# Search of crystals of space group Pmn2_1 for a crystal of given transverse speed of sound

I search 12 crystals of space group Pmn2_1 for a transverse speed of sound of 1.101 km/s ± 0.090 km/s, calculating one candidate after another with PET-MAD-S 1.6 in UPET.

For guidance, here is the mean atomic mass of each candidate, known beforehand.

```
candidate	mean atomic mass (u)
CdHgS2	94.3
Ag2PdSn	110.2
ZrHfSi2	81.5
AlCd2AgS4	61.0
GaAlAs2	61.6
AgBiF4	65.5
Ga2AsCl	62.5
Ag3Au3Sn2	144.0
BaSrF4	50.2
TaNbO4	56.3
GaAlP2	39.7
GaAlN2	31.2
```

Guide for the choice: in earlier results for crystals of space group Pmn2_1, crystals with a higher mean atomic mass have mostly had a lower transverse speed of sound. First, BaSrF4: 2.134 km/s. Above the target, so the next candidate should have a higher mean atomic mass. ZrHfSi2, at 81.5 u, gives 3.391 km/s. Against the rule of thumb, ZrHfSi2 moved the value away from the target. The mean atomic mass does not decide everything. Since the value is too high, the next candidate should have a higher mean atomic mass. We choose Ag3Au3Sn2 (144.0 u), which gives 1.107 km/s. The result is close enough to 1.101 km/s. I take this crystal as the answer.